This study searches 9 crystals of three elements for a minimum direct gap of 0.70 eV within 0.10 eV. Each candidate is evaluated in turn with PBEsol as implemented in PySCF 2.15.1. The calculations employ structures relaxed in advance with LDA.

For each candidate, the mean atomic mass is available in advance and is shown below.

| candidate | structure | mean atomic mass (u) |
|---|---|---|
| Zn5HgTe6 | P3m1 | 108 |
| Ag3SbS3 | R3c | 77 |
| La2SO2 | P-3m1 | 68 |
| Y2SO2 | P-3m1 | 48 |
| SrTiO3 | cubic perovskite | 37 |
| InAlN2 | P3m1 | 42 |
| SiGeO4 | Cmmm | 27 |
| K4CdP2 | R-3m | 47 |
| Zn5HgSe6 | P3m1 | 83 |

Earlier results for crystals of three elements indicate that those with a higher mean atomic mass mostly have a smaller minimum direct gap, and this trend guides the choice of candidates.

1. The initial calculation, for SiGeO4, returns a minimum direct gap of 3.18 eV.
2. The result is above the target, so Ag3SbS3, with a higher mean atomic mass of 77 u, is calculated next and gives 0.69 eV.

As this matches the target within the tolerance, the crystal sought has been found and the search terminates.